The aim is to find, among 13 crystals that contain ruthenium, one with a density of states near the Fermi level of 0.41 states/eV per atom, to within 0.03 states/eV per atom. Candidates are calculated one after another with r2SCAN, using VASP 6.6.1. Structural relaxation was done first, with PBE, and the calculations here were run on the resulting structures. Each candidate's mean atomic mass is known beforehand:

```
candidate  structure  mean atomic mass (u)
CoNiRu2         Pmmm                  79.9
Co2RuSi6        Immm                  43.0
SrCaRu2O6       Imm2                  42.6
ScRuBi2O6         R3                  66.0
Sr2HfRuO6       C2/m                  55.1
Cr6IrRuN2     P4/mmm                  63.3
NiIrRu2         P3m1                 113.3
CaRuO3        I4/mcm                  37.8
Ba2ZrRuO6      Fm-3m                  56.3
AlRuBi2O6       I4/m                  64.2
Ru2Si       P6_3/mmc                  76.7
Ta3Nb2Ru3       R-3m                 129.0
Ru4GeC3          R3m                  64.1
```

In previous results for crystals that contain ruthenium, the density of states near the Fermi level is mostly higher when the mean atomic mass is higher. That trend guides which candidate to try. Candidate 1 is NiIrRu2. The calculation gives 0.99 states/eV per atom. The result is too high. We move to a crystal with a lower mean atomic mass, ScRuBi2O6 (66.0 u), which gives 0.40 states/eV per atom. So this crystal meets the target 0.41 states/eV per atom, and no further candidates need to be checked.